### Band gap of Si7Ge8Sn (P-4m2) as a function of pressure

The question considered here is at which pressure the band gap of Si7Ge8Sn (P-4m2) reaches 0.74 eV, to within 0.01 eV. It is answered by calculations with LAK in VASP 6.6.1. The available settings are restricted to 0, 2, 4 and 6 GPa, and no intermediate values can be computed.

The first run, at 4 GPa, gives 0.77 eV. The result lies above the target. To establish which way to move, a second run is made at 0 GPa, yielding 0.84 eV. According to a straight line through the last two points, the target lies at about 5.7 GPa. Of the available settings, 6 GPa is nearest. It yields 0.74 eV. It agrees with the target of 0.74 eV within the tolerance, which concludes the search.

The runs described above are listed below in the order in which they were carried out.

```
pressure (GPa)  band gap (eV)
4                        0.77
0                        0.84
6                        0.74
```